Suppose an effective hole mass of 1.10 mₑ is required, within 0.10 mₑ. Which of 13 crystals of four elements provides it? We calculate candidates one at a time, using SIESTA 5.4.2 with PW91. All geometries come from an earlier relaxation with PBEsol. From earlier calculations we already have the band gap for every candidate:

```
candidate   structure  band gap (eV)
Li2TaNbO6         R-3          2.780
PtSn3SeS7         R3m          0.789
BaZrB2O6          R-3          4.287
TaNbAg2O6          R3          1.622
Sr2ZrHfO6        I4/m          3.881
Ga5SbAs2P2      I-4m2          0.554
ZrSiSn2O8        P3m1          2.762
Sr2TiSnO6        P4/m          2.526
KMnAgS2         I-4m2          0.835
K4NbBiCl12       R-3m          0.675
BaZrGa2O6      P4/mmm          1.577
AlGa2AsP2        P3m1          1.365
AlGaB2N4         Amm2          3.178
```

Earlier results for crystals of four elements show that those with a larger band gap mostly have a larger effective hole mass. This guides the choice of the next candidate.

We begin with Li2TaNbO6 and obtain 1.73 mₑ.

Too high, then. Next is BaZrGa2O6, whose band gap of 1.577 eV is smaller, and it yields 1.11 mₑ.

Here we have found the crystal in question, and no further run is needed.